Setting the mean nearest-neighbour distance of AgAu2Sn (Amm2) through the strain along [001] under uniaxial stress

We want to know at which strain along [001] under uniaxial stress the mean nearest-neighbour distance of AgAu2Sn (Amm2) comes to 2.903 Å, give or take 0.001 Å. The calculations were done with PBEsol in SIESTA. Keep in mind that we can run it at 0, +1.5, +3 and +4.5 %, and at no other setting.

The first run was at +1.5 %, with a result of 2.918 Å. This is above the target, but a single run doesn't show which way to move. A second run at +4.5 % gave 2.903 Å. This result is close enough to 2.903 Å, so no further runs are needed. The search took two runs in total.